Aim: find which of 8 crystals that contain molybdenum has a formation energy of -2.03 eV/atom, within 0.08 eV/atom. The formation energy is calculated with LDA in GPAW, one candidate at a time.

Known mean atomic mass of the candidates:

\begin{tabular}{lrr}
\hline
candidate & structure & mean atomic mass (u) \\
\hline
Ta2MoN3 & P-6m2 & 83.31 \\
TaW2Mo & F-43m & 161.15 \\
Ti2AlMo & Heusler & 54.67 \\
W3MoO12 & I4mm & 52.47 \\
TiMo3 & Cmmm & 83.93 \\
TiMo & Cmmm & 71.91 \\
MoS2 & R3m & 53.36 \\
MoSnO4 & Cmmm & 46.44 \\
\hline
\end{tabular}

The choice uses a trend seen before in crystals that contain molybdenum. Crystals of this kind with a higher mean atomic mass mostly have a higher formation energy.

The search starts with MoS2. Result: -1.11 eV/atom.

Above the target. Next candidate: MoSnO4, with a lower mean atomic mass of 46.44 u. Result: -2.01 eV/atom.

It meets the target of -2.03 eV/atom within the tolerance. The search stops after two runs.